**Screening crystals that contain silicon for a target effective hole mass**

Among 9 crystals that contain silicon, we look for one whose effective hole mass equals 1.258 mₑ, within 0.080 mₑ, calculating one candidate after another with LDA in the unnamed plane-wave code. From earlier calculations, the minimum direct gap of every candidate is already known:

<table>
<tr><th>candidate</th><th>minimum direct gap (eV)</th></tr>
<tr><td>SiSn3C4 (P-43m)</td><td>1.8</td></tr>
<tr><td>Si3Ge3N8 (Imm2)</td><td>2.1</td></tr>
<tr><td>YNbSiGeS8 (I-4m2)</td><td>0.8</td></tr>
<tr><td>TiSiC2 (P6_3mc)</td><td>0.9</td></tr>
<tr><td>Li2SiO3 (Cmc2_1)</td><td>5.7</td></tr>
<tr><td>TiSiC2 (P3m1)</td><td>1.1</td></tr>
<tr><td>ZrSiC2 (P6_3mc)</td><td>0.6</td></tr>
<tr><td>YNbSiGeO8 (I-4m2)</td><td>3.3</td></tr>
<tr><td>HfSiC2 (P6_3mc)</td><td>1.0</td></tr>
</table>

For crystals that contain silicon, earlier results indicate that the minimum direct gap and the effective hole mass mostly rise together. The search therefore picks candidates by their minimum direct gap.

The search begins with HfSiC2. Its effective hole mass comes out at 0.328 mₑ. To bring the result up toward the target, we choose a larger minimum direct gap: YNbSiGeO8 with 3.3 eV, giving 2.833 mₑ. A linear estimate from the last two results points to a minimum direct gap near 1.9 eV. The closest remaining candidate is SiSn3C4, at 1.8 eV, and it yields 0.502 mₑ. Joining the last two results by a straight line gives a minimum direct gap of roughly 2.3 eV. We take Si3Ge3N8 (2.1 eV), the nearest candidate left, and obtain 0.753 mₑ. The search ends here without a match. The results so far and the search rule place the wanted crystal at minimum direct gap between 2.1 eV and 3.3 eV, but none of the untried candidates falls in that range. The closest result is that of Si3Ge3N8, at 0.753 mₑ.